The aim is to find, among 15 films with (11-20) faces, one with an ionisation energy of 6.413 eV within 0.060 eV. Candidates are calculated one by one using HSE06 in VASP. All structures were first relaxed with PBE and then used unchanged in the calculations. For reference, the table below lists the band gap of every candidate, taken from earlier calculations.

```
candidate            crystal structure                    film  band gap (eV)
MgZnO2(11-20)                     R-3m                   6.1 Å            2.5
Mg2Sn2TeSeC2(11-20)                  –  8 Å, Se at the surface            0.3
ZnS(11-20)                         R3m                   7.7 Å            3.8
Al2GaSb3(11-20)                   P3m1                   4.4 Å            1.9
Ga2SbAs(11-20)                    P3m1                   4.2 Å            2.2
HfAl2PbO6(11-20)                 P-3m1                   3.5 Å            3.8
LaLuO3(11-20)                     P3m1                   7.5 Å            3.9
In4BiSbP2(11-20)                     –  9 Å, Bi at the surface            1.4
AlGaCu2O4(11-20)                 P-3m1                   7.4 Å            2.3
Al4AsP3(11-20)                     R3m                   3.9 Å            3.0
Ca2HN(11-20)                     P-3m1                   5.3 Å            1.2
MgPbTeSe(11-20)                    R3m                   6.4 Å            1.3
Al2PN(11-20)                       R3m                   3.4 Å            3.6
CrCuS2(11-20)                      R3m                   7.0 Å            0.9
Al2AsP(11-20)                      R3m                   9.9 Å            1.5
```

Earlier results for films with (11-20) faces show that those with a larger band gap mostly have a higher ionisation energy, and this guides the choice of the next candidate.

We begin with MgPbTeSe(11-20), which gives 5.029 eV.

Since the value is too low, Al4AsP3(11-20) is tried next because of its larger band gap of 3.0 eV. Its result is 6.438 eV.

This crystal meets the target of 6.413 eV, which concludes the search after two runs.